The question is which biaxial strain in the (001) plane gives ZrO2 (P4_2/nmc) a maximum zone-centre phonon frequency without LO shift of 594.0 cm⁻¹, within 1.0 cm⁻¹. Runs at several settings with PBE in VASP answer it. For reference, the available settings are 0, +1.2, +2.4 and +3.6 %, and no others.

The search starts at 0 %, with a result of 621.2 cm⁻¹.

A value above the target at the outermost setting leaves settings on one side only. The next, +2.4 %, yields 599.9 cm⁻¹.

A linear estimate based on the two most recent runs points to about +3.1 %. Running at the nearest setting, +3.6 %, gives 593.6 cm⁻¹.

With this, the target of 594.0 cm⁻¹ is reached within the tolerance, and no further runs are needed.